Selecting one of the crystals of space group C2 that contain nitrogen by its shear modulus

The question here is which of 10 crystals of space group C2 that contain nitrogen has a shear modulus of 92 GPa, to within 5 GPa. I calculated the shear modulus of the candidates one after another with MACE-MPA-0, using MACE 0.3.16.

Table 1 lists the mean nearest-neighbour distance of each candidate, taken from earlier calculations.

| candidate | mean nearest-neighbour distance (Å) |
|---|---|
| Zr3Si3N8 | 1.8128 |
| Zr2Hf4C5N | 2.3117 |
| Ti5NbC2N2 | 2.0985 |
| YSc3AlGaN6 | 2.1251 |
| Y2Sc2GaInN6 | 2.1900 |
| TaNb3N4 | 2.2238 |
| HfTi5C2N2 | 2.1147 |
| ZrHf2CN2 | 2.2611 |
| ZrHf2Si2GeN8 | 1.8167 |
| TaNb7C4N4 | 2.2421 |

Among crystals of space group C2 that contain nitrogen, a larger mean nearest-neighbour distance has in earlier calculations mostly gone together with a higher shear modulus, and I relied on this to choose the next candidate.

I began with Zr3Si3N8 and found a shear modulus of 58 GPa.

This is too low, so I turned to a crystal with a larger mean nearest-neighbour distance: ZrHf2Si2GeN8, whose mean nearest-neighbour distance is 1.8167 Å. It gave 66 GPa.

That is too low. Moving to a larger mean nearest-neighbour distance, I calculated Ti5NbC2N2, whose mean nearest-neighbour distance is 2.0985 Å, and found 107 GPa.

The search did not yield a crystal with the target value of 92 GPa. From the trend in my results and the rule I followed, the mean nearest-neighbour distance of such a crystal should lie between 1.8167 Å and 2.0985 Å, but no candidate that I have not yet computed falls there. The closest was Ti5NbC2N2, with 107 GPa.